Which pressure gives AlGaIn2S6 (P-6m2) a band gap of 1.43 eV? We accept results within 0.01 eV. The calculations use GPAW 26.7.0 with HSE06@PBE. The crystal structures were relaxed beforehand with PBEsol. The choice is limited to 0, 1, 2 and 3 GPa. A run at a setting in between is not possible.

We start at 3 GPa. The result is 1.49 eV.
We started at an extreme setting. The value there is too high. This leaves settings on one side only. Next comes 2 GPa, with a result of 1.42 eV.
That is within the tolerance, so the search stops here.
If we interpolate between the runs, we get 1.43 eV exactly at about 2.14 GPa.